## Ti4Ni4Si3Ge (Pm): finding the pressure that gives the wanted lattice parameter a

The task: find the pressure at which Ti4Ni4Si3Ge (Pm) has a lattice parameter a of 6.0706 Å, within 0.0080 Å. We use PBEsol in VASP for each run. Pick from 0, 4, 8, 12 and 16 GPa. Those are the only settings we can run.

At 0 GPa, the first run gives 6.1188 Å. The last value was too high. Since pressure usually shortens the lattice parameters, the right move is toward 4 GPa. The result there is 6.0720 Å. Good, that is within the tolerance. No more runs are needed.